## Search among crystals with the cubic perovskite structure for a wanted elastic constant C11

Target elastic constant C11 71.0 GPa, tolerance 10.0 GPa, among 9 crystals with the cubic perovskite structure. Calculations one candidate at a time, LDA in Quantum ESPRESSO. Formation energy of each candidate, from earlier calculations:

```
candidate  formation energy (eV/atom)
LiSrH3                         -0.688
NaTaO3                         -2.943
BaTaO3                         -3.293
LiPbH3                          0.057
SrTiO3                         -3.579
BaLiH3                         -0.680
BaNbO3                         -3.269
RbAgF3                         -2.029
BaZrO3                         -3.679
```

Among crystals with the cubic perovskite structure, those with a higher formation energy have mostly had a lower elastic constant C11 in earlier results. The choice follows this trend.

Run 1: SrTiO3. Result 387.2 GPa.

A higher formation energy should lower the result. Candidate LiSrH3 (-0.688 eV/atom) gives 126.2 GPa.

The last two results, joined by a straight line, place the target near a formation energy of -0.077 eV/atom. Of the remaining candidates, LiPbH3 (0.057 eV/atom) is closest. Result 64.5 GPa.

This crystal is the one sought. Search complete.